At which biaxial strain in the (010) plane does the density of MgZnCd2O4 (Cmc2_1) reach 5.650 g/cm³, within 0.009 g/cm³? We answered this with calculations using PBEsol in VASP. The available runs are restricted to -3.6, -2.4, -1.2 and 0 %, and intermediate settings were not computed.

A first calculation at -1.2 % yields 5.702 g/cm³.

It is known that stretching a crystal usually lowers its density. As the value so far is too high, the search turned to 0 %, where the result was 5.649 g/cm³.

This lies within the tolerance around the target of 5.650 g/cm³, so the search ends after two runs.